Choosing the shear strain between [100] and [010] for a set mean nearest-neighbour distance in RhIr3 (C2/m)

This search looks for the shear strain between [100] and [010] that gives RhIr3 (C2/m) a mean nearest-neighbour distance of 2.6954 Å ± 0.0020 Å. The runs are made with PBE in SIESTA. Results can be obtained at 0, +1.12, +2.25 and +3.38 % only.

The first run, at 0 %, gives 2.7197 Å. At the extreme setting of the first run, the value is too high. This leaves settings on one side only. The search moves to +2.25 %. It gives 2.7019 Å. A straight line through the last two runs reaches the target near +3.1 %. The nearest available setting is +3.38 %, which gives 2.6906 Å. The search ends without a match. Between the neighbouring settings +2.25 % and +3.38 %, the results bracket 2.6954 Å. Neither is close enough. The best is +3.38 %, with 2.6906 Å. A straight line puts the target at about +2.9 %.